The task is to identify which of 14 crystals that contain silver has an effective electron mass of 0.12 mₑ, within 0.01 mₑ. The effective electron mass is calculated for one candidate at a time with HSE06 in VASP. Earlier calculations provide the minimum direct gap for each candidate. These values are given in the following table.

| candidate | structure | minimum direct gap (eV) |
|---|---|---|
| GaAgHg2Te4 | I-42m | 0.6 |
| BeAg2SnS4 | I-4 | 2.2 |
| AlAgS2 | P3m1 | 3.0 |
| In2Ag2TeSe3 | C2 | 1.0 |
| Ag2SnTe2Se | Cmc2_1 | 0.6 |
| Ag2HgSiTe3S | Cm | 1.1 |
| AlAg2BSe4 | I-4 | 2.4 |
| ScInAg2S4 | P222_1 | 2.5 |
| AlCd2AgTe4 | I-42m | 1.8 |
| AlAgTe2 | I-42d | 2.1 |
| Ag2SiTe3 | Cmc2_1 | 1.4 |
| AgSbSeS | R3m | 1.3 |
| Mg2AlAgSe4 | I-42m | 2.9 |
| AlGa3Ag4Te8 | C2 | 1.3 |

For crystals that contain silver, earlier results indicate that the effective electron mass is mostly larger where the minimum direct gap is larger. This trend is used to select the next candidate.

The initial candidate is AlAg2BSe4, which gives 0.16 mₑ.

The result lies above the target, so AlAgTe2 is taken next because of its smaller minimum direct gap of 2.1 eV. It gives 0.14 mₑ.

A linear estimate from the last two results places the target near a minimum direct gap of 1.8 eV. The closest remaining candidate is AlCd2AgTe4, at 1.8 eV. Its result is 0.12 mₑ.

This is the crystal that was sought, and the search ends.